Among 12 crystals of space group P3m1, the task is to find a crystal whose effective hole mass is 1.22 mₑ to within 0.04 mₑ. The effective hole mass is calculated with LDA, in SIESTA 5.4.2, candidate by candidate. All structures were relaxed with rev-vdW-DF2 before these calculations.

Below is the band gap of each candidate, taken from earlier calculations.

```
candidate    band gap (eV)
AlB3P2N2              0.62
Mo2TeSe3              0.68
AlB5P2N4              0.73
WMoTe2S2              0.45
GaB3P2N2              0.62
ScGe2SbS5             0.76
Hf2Se3S               0.30
Sc2GeSb2Te7           0.45
ScGe2SbTe5            0.40
W2TeSe3               0.85
HfSn2Se4S2            0.30
ScGe2SbSe5            0.65
```

In crystals of space group P3m1, as earlier results show, a larger effective hole mass mostly accompanies a larger band gap. The search uses this as a guide.

Candidate one is HfSn2Se4S2: 0.27 mₑ. Too low, so the search moves to a larger band gap and takes Mo2TeSe3, with 0.68 eV. The result is 1.22 mₑ. This crystal is the one sought, and the search ends.